## Tuning Zr2Hf2NbC3N2 (Imm2) to a wanted volume per atom by varying the biaxial strain in the (100) plane

To find the biaxial strain in the (100) plane that brings the volume per atom of Zr2Hf2NbC3N2 (Imm2) to 11.58 Å³ (within 0.04 Å³), I ran a series of r2SCAN calculations with VASP. The settings available are -4.5, -3, -1.5 and 0 %. No other values can be run.

The run at 0 % is the starting point, and it yields 12.07 Å³.

At this point the result is too high. The physics helps here: stretching a crystal usually gives it more volume. So -3 % is the sensible next step, and it returns 11.56 Å³.

That meets the target within the tolerance, and the search ends here.

For exactly 11.58 Å³, interpolation between the runs gives about -2.88 %.